**Matching a wanted density within crystals of space group R-3m: a computational search**

This search covers 12 crystals of space group R-3m and targets a density of 5.5 g/cm³ within 0.2 g/cm³. The density is calculated for each candidate in turn, with PBEsol+D3 in SIESTA. For all candidates, the mean atomic mass is known in advance:

<table>
<tr><th>candidate</th><th>mean atomic mass (u)</th></tr>
<tr><td>ZnBi2Se4</td><td>114</td></tr>
<tr><td>Bi2Te2Se</td><td>150</td></tr>
<tr><td>InCuO2</td><td>53</td></tr>
<tr><td>AlAgSe2</td><td>73</td></tr>
<tr><td>Sb2Se3</td><td>96</td></tr>
<tr><td>Ca2AsCl</td><td>48</td></tr>
<tr><td>Sb2S3</td><td>68</td></tr>
<tr><td>Ca2AsI</td><td>70</td></tr>
<tr><td>Bi2Te3</td><td>160</td></tr>
<tr><td>MgGeN2</td><td>31</td></tr>
<tr><td>LiSbS2</td><td>48</td></tr>
<tr><td>LaAuO2</td><td>92</td></tr>
</table>

In earlier results for crystals of space group R-3m, candidates with a higher mean atomic mass were mostly those with a higher density. This informs which one we try next. Sb2S3 comes first, and its density is 4.9 g/cm³. Since the value falls short, we try AlAgSe2, whose mean atomic mass is higher at 73 u. It gives 5.4 g/cm³. The search ends here, since this crystal is the one that matches 5.5 g/cm³.